# Screening crystals of four elements for a chosen formation energy

Among 15 crystals of four elements, I searched for one with a formation energy within 0.090 eV/atom of −0.598 eV/atom, calculating the candidates one at a time with PBE in CP2K.

Earlier calculations give the mean nearest-neighbour distance of all candidates, as listed below.

| candidate | mean nearest-neighbour distance (Å) |
|---|---|
| LiTa2AgO6 (Cmmm) | 2.0832 |
| TaCoNiSi2 (I-4m2) | 2.3490 |
| KYPt2As2 (Pmm2) | 2.7001 |
| YTaSiGe (Pc) | 2.6233 |
| ZrSi2GeO8 (Pm) | 1.8580 |
| Cd3Sn3B2C2 (P-6m2) | 2.3567 |
| CoNiRuSi6 (P3m1) | 2.3370 |
| GaInBi2Se6 (P-6m2) | 2.7281 |
| Ti2Ni3PdSi2 (Pmm2) | 2.5281 |
| ZrHfSn2O8 (P-1) | 2.0933 |
| Sr2BiAsO6 (I4/m) | 2.0910 |
| Ba2SnPbO6 (C2/m) | 2.2556 |
| Zn2Ge2AsP3 (C2) | 2.3879 |
| SrAl2SnO6 (R32) | 1.9894 |
| AlIn3Sb3As (Pmm2) | 2.7549 |

I relied on a trend seen in earlier results for crystals of four elements: where the mean nearest-neighbour distance is larger, the formation energy is mostly higher as well.

My first calculation was for ZrHfSn2O8. The result is −2.425 eV/atom.

Too low, so I looked for a larger mean nearest-neighbour distance and took YTaSiGe (2.6233 Å). The result is −0.450 eV/atom.

A straight line through the last two results puts the target at a mean nearest-neighbour distance of about 2.5836 Å. Of the remaining candidates, Ti2Ni3PdSi2 comes closest (2.5281 Å), and it gives −0.587 eV/atom.

I therefore take this crystal as the answer to the search, after three runs in total.